Which of 10 crystals that contain nickel has a density of 7.1 g/cm³ within 0.2 g/cm³? Candidates are calculated one after the other with SevenNet-0 in SevenNet.

The mean atomic mass of each candidate is already known and is listed below.

| candidate | structure | mean atomic mass (u) |
|---|---|---|
| Mg2Ni3B | R-3m | 39 |
| NiCu | WC type | 61 |
| TiGaNi | P-62m | 59 |
| In2NiCuAgPd3 | Pm | 97 |
| CeNiSi2 | Cmcm | 64 |
| Ni2SiGe | Pmn2_1 | 55 |
| Ni3PtSiGe3 | Pm | 77 |
| YHfCoNi | Pmc2_1 | 96 |
| Ti4NiPt3Ge4 | P-43m | 94 |
| TaCo2Ni | R-3m | 89 |

In earlier results for crystals that contain nickel, mean atomic mass and density mostly increase together. Candidates are chosen accordingly.

1. Starting with In2NiCuAgPd3, the result is 10.1 g/cm³.
2. Above target. Next is NiCu, with a lower mean atomic mass (61 u). Result: 9.0 g/cm³.
3. Too high. Moving to a lower mean atomic mass, the next run is Mg2Ni3B (mean atomic mass 39 u), with a result of 5.5 g/cm³.
4. A straight line through the last two results puts the target at a mean atomic mass of about 49 u. Of the remaining candidates, Ni2SiGe comes nearest (55 u), and it gives 7.0 g/cm³.

This meets the target of 7.1 g/cm³, so the search ends with this crystal after four runs.